A maximum zone-centre phonon frequency without LO shift target and a screen of crystals that contain germanium

Which of these 13 crystals that contain germanium has a maximum zone-centre phonon frequency without LO shift of 438 cm⁻¹, give or take 30 cm⁻¹? One candidate at a time, PET-OMAD-S calculations in UPET answer that.

Already known for every crystal is the mean atomic mass, given in the table below.

\begin{tabular}{lrr}
\hline
candidate & structure & mean atomic mass (u) \\
\hline
SiGePbC & P3m1 & 79.98 \\
Hf2Ge & I4/mcm & 143.20 \\
Cs2HgGeCl6 & Amm2 & 75.17 \\
Ti3NbSi3Ge & Pm & 49.17 \\
Ru2MoSi4Ge2 & Cm & 61.74 \\
MgGeN2 & R3m & 31.24 \\
La3Ge2N3O4 & I-4m2 & 55.67 \\
CaYGeH & P-6m2 & 50.66 \\
GeBiAsTe4 & I-4m2 & 123.85 \\
GeSn3Pb3 & Cm & 150.05 \\
Re2SiGe & P2\_1 & 118.28 \\
Ti3V3GaGe & R3 & 54.85 \\
Ge2SnC2 & R3m & 57.60 \\
\hline
\end{tabular}

Going by earlier results for crystals that contain germanium, those with a higher mean atomic mass mostly have a lower maximum zone-centre phonon frequency without LO shift. This guides which one to try. The first candidate is GeBiAsTe4, and its maximum zone-centre phonon frequency without LO shift comes out as 130 cm⁻¹. To bring the value up, SiGePbC is next, as its mean atomic mass is lower (79.98 u). The result is 733 cm⁻¹. To bring the value down, Re2SiGe is next, as its mean atomic mass is higher (118.28 u). The result is 440 cm⁻¹. This crystal matches 438 cm⁻¹ within tolerance, which ends the search.